This section describes a search for the strain along [11-20] under uniaxial stress at which the calculated uniaxial stress of NiCu9 (P-6m2) equals 3.83 GPa within 0.40 GPa. All runs used PBEsol as implemented in VASP 6.6.1. Runs are available at -2, -1, +1 and +2 % and at no other settings.

We began at -2 %, which yields -4.92 GPa. Because more stretching needs more tensile stress, a result that is too low points towards -1 %. The calculation at that setting gives -2.34 GPa. A straight line through the last two runs reaches the target at about +1.4 %. The nearest available setting is +1 %, which gives 2.03 GPa. The last two values, joined by a straight line, point to about +1.8 %. Since +2 % is the closest available setting, it was used next and gives 3.63 GPa. The target of 3.83 GPa is met at +2 %, where the value is 3.63 GPa. This required four runs in total.